At which strain along [001] under uniaxial stress does CdSnSe2 (P4/mmm) reach a density of 6.51 g/cm³, within 0.01 g/cm³? Runs with r2SCAN in VASP answer this. Runs are possible only at -2.4, -1.2, 0, +1.2 and +2.4 %.

The starting run, at 0 %, yields 6.46 g/cm³. Current result: too low. Because stretching a crystal usually lowers its density, -1.2 % is the setting to try next. The run gives 6.51 g/cm³. This result is close enough to 6.51 g/cm³, and the search ends.